### Finding a crystal with a wanted volume per atom among crystals that contain magnesium

Using PET-MAD-S 1.6 in UPET, we will calculate the volume per atom of 12 crystals that contain magnesium one by one until we find one at 9.695 Å³, allowing a deviation of 0.700 Å³.

As a starting point, the known mean atomic mass of every candidate is listed in the table below.

```
candidate	mean atomic mass (u)
CaYMg4 (P-6m2)	37.70
MgGeSe2 (P3m1)	63.72
Mg2ZnHgTe4 (R3m)	103.12
MgZn2 (cubic Laves)	51.69
MgZnH3F (Amm2)	18.62
Mg3ZnSe4 (R-3m)	56.77
MgCdPF (P-6m2)	46.67
MgZn4O5 (Imm2)	36.58
MgZnPbS3 (P3m1)	65.51
MgGeO3 (R-3c)	28.99
Mg3ZnO4 (P3m1)	25.29
MgCd2S3 (P6_3mc)	57.55
```

For crystals that contain magnesium, earlier results show a common pattern: when the mean atomic mass is higher, the volume per atom is mostly larger as well. Let's use that to pick candidates. The first candidate is CaYMg4, and its volume per atom comes out as 27.386 Å³. That is too high, so next is a crystal with a lower mean atomic mass: MgZnH3F, at 18.62 u. It gives 9.885 Å³. That value is close enough to the target of 9.695 Å³, and this crystal is the one the search was after. It took two runs.